## Which of the crystals that contain cadmium reaches the wanted band gap

The aim here is to find which of 13 crystals that contain cadmium has a band gap of 1.614 eV within 0.100 eV, calculating the band gap with HSE03 in VASP for one candidate at a time. The geometries were taken from an earlier relaxation with PBEsol. For every candidate, the table below gives the mean atomic mass, which was known beforehand.

| candidate | mean atomic mass (u) |
|---|---|
| Cd6Te2Se3S (P3m1) | 100 |
| CdSnPbCl6 (P312) | 72 |
| Be3CdO4 (Amm2) | 25 |
| CdZnS2 (R3m) | 60 |
| Cd2SeS (P-4m2) | 84 |
| MnCdAu2Cl6 (R3) | 77 |
| MgCdS2 (R3m) | 50 |
| CdHgTeS (P3m1) | 118 |
| CdSn3Te3Se (Pmmm) | 116 |
| MnCdBi2 (P4/nmm) | 146 |
| Li6CdBr8 (Fm-3m) | 53 |
| Mg2Cd3Te5 (Imm2) | 102 |
| MnCdS2 (P3m1) | 58 |

For crystals that contain cadmium, previous results indicate that the band gap is mostly smaller when the mean atomic mass is higher, and the search made use of this.

1. The search begins with CdSnPbCl6, which gives a band gap of 2.441 eV.
2. Being too high, the result leads to Cd2SeS, a candidate with a higher mean atomic mass of 84 u. Its calculation gives 1.605 eV.

This is the crystal that was sought, and the search ends here.